Target: uniaxial stress of K6ZnS4 (P6_3mc) equal to −0.412 GPa, within 0.040 GPa. The strain along [11-20] under uniaxial stress needed is found from MACE-MPA-0 calculations in MACE. Runs are possible only at the following settings: -1.5, -0.75, +0.75 and +1.5 %.

At −0.75 %, −0.220 GPa is obtained.

The value so far is too high. Since more stretching needs more tensile stress, the next setting was taken on the side this indicates: −1.5 %, which gave −0.413 GPa.

This falls within the tolerance, so no further settings were tried.

The interpolated setting for −0.412 GPa is about −1.496 %.